Among 10 crystals that contain hafnium, the one with a formation energy of −0.725 eV/atom, within 0.040 eV/atom, was sought. The formation energy was calculated for one candidate at a time with PET-OMAD-S in UPET. Values of the mean nearest-neighbour distance, obtained in earlier calculations, are available for all candidates and are listed below.

\begin{tabular}{lrr}
\hline
candidate & structure & mean nearest-neighbour distance (Å) \\
\hline
Hf3Nb2N5 & C2/m & 2.195 \\
HfNbN2 & I4\_1/amd & 2.201 \\
HfTiC2 & I4\_1/amd & 2.193 \\
Zr2HfTaN4 & P3m1 & 2.222 \\
HfRu & CsCl type & 2.777 \\
Hf2TaC3 & Immm & 2.255 \\
HfTiVN3 & P3m1 & 2.114 \\
HfMoSi & Pnma & 2.568 \\
HfPdWSi & Pmmm & 2.713 \\
HfTiB2 & Pmn2\_1 & 2.119 \\
\hline
\end{tabular}

The selection was guided by earlier results for crystals that contain hafnium, in which a larger mean nearest-neighbour distance is mostly accompanied by a higher formation energy.

A value of −1.567 eV/atom was obtained for the first candidate, HfNbN2.

A crystal with a larger mean nearest-neighbour distance was needed after this low value, and HfMoSi, at 2.568 Å, was calculated, giving −0.746 eV/atom.

This crystal is thus the one that was looked for, and no further candidates were calculated.